### Finding the biaxial strain in the (0001) plane at which Ti6Si2B (P-62m) has a given volume per atom

We want the volume per atom of Ti6Si2B (P-62m) to be 14.63 Å³, within 0.02 Å³. The question is which biaxial strain in the (0001) plane gives this. Calculations with PBE in SIESTA 5.4.2 answer it. A calculation is possible at -0.8, 0, +0.8 and +1.6 %, but at no other setting.

The first setting is 0 %. The value there is 14.74 Å³. The value so far is too high. We know that stretching a crystal usually gives it more volume. So the next setting is −0.8 %, on the side this points to. It gives 14.62 Å³.

The target of 14.63 Å³ is reached within the tolerance. The search ends after two runs. Between the runs, interpolation puts the exact value of 14.63 Å³ at about −0.733 %.